The task is to find, among 11 films with (110) faces that contain arsenic, one whose electron affinity equals 4.91 eV within 0.05 eV. Calculations with r2SCAN in the unnamed plane-wave code are done one candidate at a time.

We begin with known results. Earlier calculations provide the mean nearest-neighbour distance of each candidate, as listed below.

```
candidate         crystal structure                     film  mean nearest-neighbour distance (Å)
InAs(110)               zinc blende                   15.1 Å                                2.631
BAs(110)                zinc blende                   11.8 Å                                2.043
GaAlAs2(110)                  I-42d                    6.0 Å                                2.436
Co2As2O7(110)                  C2/m                    5.0 Å                                1.745
Cd2Ge2BiAs3(110)                  –   8 Å, Bi at the surface                                2.504
BiAsSe(110)                    Pnma                    8.7 Å                                2.618
Sr2ZnAsP(110)                Cmc2_1                    4.1 Å                                2.577
BeSnAs2(110)                  I-42d                   15.8 Å                                2.343
Ga2SbAs(110)                      –   9 Å, As at the surface                                2.518
Mn2As2O7(110)                  C2/m                   15.7 Å                                1.760
Be5Sn5As4P6(110)                  –  10 Å, As at the surface                                2.252
```

We draw on earlier results for films with (110) faces that contain arsenic. In these, a larger mean nearest-neighbour distance usually comes with a smaller electron affinity. The search is guided accordingly.

The starting candidate is Cd2Ge2BiAs3(110). The value obtained is 4.05 eV.

The value is too low. A smaller mean nearest-neighbour distance is called for, so Be5Sn5As4P6(110) comes next (2.252 Å). The result is 4.56 eV.

The last two results define a straight line. It reaches the target at a mean nearest-neighbour distance of about 2.079 Å. Among those left, BAs(110) is closest, at 2.043 Å, and gives 4.89 eV.

With this result the target is met. The search ends here.